Searching crystals of two elements for a given volume per atom

Find which of 12 crystals of two elements has a volume per atom within 0.700 Å³ of 27.508 Å³. Each candidate is calculated in turn, using PET-OMat-S+D3(BJ) in UPET.

The table gives the known mean atomic mass of each candidate.

```json
[
  {"candidate": "CdS (wurtzite)", "mean atomic mass (u)": 72},
  {"candidate": "NbAs2 (C2/m)", "mean atomic mass (u)": 81},
  {"candidate": "CuCl (P4_2/ncm)", "mean atomic mass (u)": 49},
  {"candidate": "BeTe (R-3m)", "mean atomic mass (u)": 68},
  {"candidate": "SiO2 (C2)", "mean atomic mass (u)": 20},
  {"candidate": "Al2O3 (R-3c)", "mean atomic mass (u)": 20},
  {"candidate": "ScN (rock salt)", "mean atomic mass (u)": 29},
  {"candidate": "RbCl (rock salt)", "mean atomic mass (u)": 60},
  {"candidate": "Y2Se3 (R-3m)", "mean atomic mass (u)": 83},
  {"candidate": "ZrO2 (C2/m)", "mean atomic mass (u)": 41},
  {"candidate": "TiCl4 (C2/c)", "mean atomic mass (u)": 38},
  {"candidate": "GaTe (R3m)", "mean atomic mass (u)": 99}
]
```

Earlier results for crystals of two elements show that those with a higher mean atomic mass mostly have a larger volume per atom. This guides the choice.

We begin with ScN, which gives 11.222 Å³. Below target, so the next candidate has a higher mean atomic mass. This is Y2Se3, at 83 u, giving 27.607 Å³. This is the crystal we were looking for, so the search ends here.